At which share of Ga replaced by Al does the band gap of GaSb (zinc blende) reach 0.458 eV, within 0.005 eV? Calculations with LDA in CP2K 2026.2 answer this. Only the values 25, 50, 75 and 100 % can be sampled in the calculations.

The first run, at 50 %, gives 0.448 eV. The result is below the target. A single run cannot show the direction, so the next run is at 25 %. It gives 0.406 eV.

The value moved away from the target. The next run goes the other way, to 100 %. It gives 1.163 eV. A setting between 50 % and 100 % is next, since the target lies between their results. At 75 %, the value is 0.475 eV. The search stops here with no result within the tolerance. The neighbouring settings 50 % and 75 % bracket the target of 0.458 eV. The closer one is 50 %, at 0.448 eV. A linear estimate between them puts the target at about 59 %.